Goal: an effective electron mass of 0.14 mₑ, to within 0.02 mₑ. The candidates are 10 crystals of four elements. PBE calculations in CP2K 2026.2 are run for one at a time. Before these calculations, the crystal structures had been relaxed with another method, LDA.

Each candidate has a known minimum direct gap. These values come from earlier calculations and are listed below.

```
candidate  structure  minimum direct gap (eV)
Na2TaNbO6     P4/mmm                     2.07
ScTaGe2O6      Fm-3m                     1.79
YGaBiN3         P3m1                     0.56
AlGaIn4N6       P3m1                     0.40
YSc2In2N5        R3m                     1.09
Li2TaNbO6         C2                     3.85
ZrTiGe2O6       P4mm                     2.38
ScZnAlO4         R3m                     3.42
Li2TaNbO6        R-3                     3.18
Al5SbAs3P        R3m                     0.80
```

Among crystals of four elements, a larger minimum direct gap mostly goes with a larger effective electron mass. Earlier results show this. We use it to pick the next candidate. The search begins with Na2TaNbO6. It gives 0.40 mₑ. The value is above the target. Next is YSc2In2N5, with a smaller minimum direct gap of 1.09 eV. It gives 0.36 mₑ. Above target, so the search turns to a smaller minimum direct gap. AlGaIn4N6 has 0.40 eV and gives 0.07 mₑ. Draw a straight line through the last two results. It reaches the target near a minimum direct gap of 0.57 eV. The closest remaining candidate is YGaBiN3 (0.56 eV), which gives 0.15 mₑ. This is within the tolerance. It is the crystal we were looking for.